We want to find the pressure at which the density of HfTiS4 (P-4m2) reaches 5.219 g/cm³, within 0.040 g/cm³. We answer this with calculations using PBE in Quantum ESPRESSO 7.5. The runs are limited to 0, 4, 8, 12 and 16 GPa.

The first run is at 0 GPa. It gives 5.032 g/cm³. It is known that pressure raises the density. The current value is too low, so the next setting was 8 GPa. This run gave 5.423 g/cm³. Fitting a straight line to the last two runs, we expect the target at about 3.8 GPa. We run at 4 GPa, as close as we can get. The result is 5.241 g/cm³. This result is within the tolerance. The search took three runs in total.